We want the strain normal to the plane of Ga3AlAs4 (Pm) to come to -0.75 %, within 0.08 %, and ask which biaxial strain in the (001) plane achieves this. The answer comes from PET-MAD-S 1.6 calculations in UPET 0.3.1. Only the settings -2, -1, +1 and +2 % are open to calculation, and no values in between can be tried.

Starting at -1 %, we find 0.38 %. So far the value is too high. Physics gives a clear hint here: a crystal that is stretched in a plane usually gets thinner across it. Following that hint, we move to +2 % and obtain -0.74 %. This meets the tolerance, and no further runs are needed.